Which share of Si replaced by Ge gives Si3SnO8 (P2/m) a lattice parameter b of 2.9796 Å, within 0.0100 Å? Runs with SevenNet-0 in SevenNet 0.13.0 are carried out until this is settled. Calculations can be carried out only at the following settings: 0, 33.3, 66.7 and 100 %.

At 100 %, the calculation yields 3.0000 Å.

An initial value above the target, obtained at the limit of the range, left settings on only one side to try. Next was 66.7 %: 2.9464 Å. The results for the neighbouring settings 66.7 % and 100 % enclose the target of 2.9796 Å, but both miss the tolerance. Of the two, 100 % is closer, at 3.0000 Å. A linear fit between them suggests that the target would be met at about 87 %.